Reaching a target strain normal to the plane in ZnSnO3 (R32) by varying the biaxial strain in the (0001) plane

We want the biaxial strain in the (0001) plane at which ZnSnO3 (R32) has a strain normal to the plane of 1.2 %. A deviation of up to 0.2 % is acceptable. The calculations use PET-OMAD-S in UPET 0.3.1. Runs are available only at -2.4, -1.2, +1.2 and +2.4 %.

First run: at −2.4 %, the result is 2.4 %. So far the value is too high. We know that a crystal that is stretched in a plane usually gets thinner across it. The search therefore moves to +1.2 %. The result is −1.0 %. Fitting a straight line to the last two runs gives about −1.1 %. So the next run is at −1.2 %. It gives 1.2 %. This meets the target within the tolerance. The search took three runs.